The aim is to find the biaxial strain in the (100) plane at which SiGeO4 (P-42_1m) has a volume per atom of 8.62 Å³ to within 0.02 Å³, using PET-OMat-S in UPET. The settings open to us are limited to -2.4, -1.2, 0, +1.2 and +2.4 %.

We started at 0 %, which gives 8.87 Å³. Because stretching a crystal usually gives it more volume, a result that is too high calls for a move towards −1.2 %. That run gives 8.76 Å³. Drawing a straight line through the last two results suggests about −2.7 %. The nearest setting we can use is −2.4 %, giving 8.63 Å³. That meets the tolerance, and the search finishes after three runs.